Of 14 films with (11-20) faces that contain tin, which reaches a surface energy of 0.55 J/m² (tolerance 0.05 J/m²)? Each candidate is calculated in turn with PBE in GPAW.

Earlier calculations give the following mean nearest-neighbour distance for the candidates.

```
candidate          crystal structure   film  mean nearest-neighbour distance (Å)
GeSnTeSe(11-20)                  R3m  6.3 Å                               2.6619
ZnSnAs2(11-20)                  P3m1  4.2 Å                               2.4763
NiSnAs2(11-20)                   R3m  6.0 Å                               2.3614
Si6SnC(11-20)                    R3m  3.8 Å                               2.1349
Ge2SnTeSe2(11-20)               P3m1  8.3 Å                               2.6774
CdSnTe3(11-20)                   R3m  6.5 Å                               2.7964
SiSn2C(11-20)                   P3m1  5.9 Å                               2.2845
Li3ZnSn(11-20)                   R3m  4.6 Å                               2.7131
IrSn(11-20)                NiAs type  6.1 Å                               2.6513
Sn2SeS(11-20)                   R-3m  4.2 Å                               2.6808
ZnSnN2(11-20)                    R3m  5.1 Å                               1.9791
ScTaPd2Sn2(11-20)                R3m  8.9 Å                               2.6630
BeSnAs2(11-20)                   R3m  6.0 Å                               2.3632
Li2MgGe2Sn(11-20)                R3m  6.8 Å                               2.7079
```

Among films with (11-20) faces that contain tin, those with a larger mean nearest-neighbour distance have mostly had a lower surface energy in earlier results. The choice follows this trend.

Starting with IrSn(11-20), the surface energy comes out as 1.40 J/m².

Since the value is above the target, CdSnTe3(11-20) follows, with its larger mean nearest-neighbour distance of 2.7964 Å. It gives 0.20 J/m².

A linear estimate through the last two points gives a mean nearest-neighbour distance of about 2.7541 Å. Candidate Li3ZnSn(11-20) (2.7131 Å) is nearest and gives 0.58 J/m².

This crystal is the one sought. Search complete.